## A target formation energy among crystals of space group P4_2/mnm

One candidate at a time, the formation energy of 13 crystals of space group P4_2/mnm is calculated with SevenNet-l3i5 in SevenNet until one comes to −0.76 eV/atom within 0.10 eV/atom.

The candidates are listed below with their mean atomic mass, which is already known.

```
candidate,mean atomic mass (u)
CoGe3,69.21
Zn3Co,63.77
LuCo4P2,67.52
MgSb2O6,40.42
ZrO2,41.07
TiO2,26.62
Ta2CdO6,63.37
LuPt4P2,145.32
MgTa2O6,53.58
HgBi2O6,79.39
Na3CuO3,25.79
LuNi4P2,67.38
Ga3Co,67.03
```

Earlier results for crystals of space group P4_2/mnm show that those with a higher mean atomic mass mostly have a higher formation energy, which guides the choice. Starting with MgTa2O6, the calculated formation energy is −2.86 eV/atom. The last result is too low, so a crystal with a higher mean atomic mass comes next: HgBi2O6, at 79.39 u. It gives −0.63 eV/atom. The straight line through the two latest results meets the target at a mean atomic mass near 77.89 u. The next candidate, CoGe3 (69.21 u), returns −0.04 eV/atom. CoGe3 runs against the expected trend and moves away from the target. Other factors besides the mean atomic mass play a part. The search continues. As the value is above the target, Ta2CdO6 is chosen next for its lower mean atomic mass of 63.37 u. It yields −2.46 eV/atom. That is too low. The next candidate has a higher mean atomic mass: LuCo4P2 (67.52 u), which gives −0.80 eV/atom. Close enough to −0.76 eV/atom, so this crystal is the one looked for.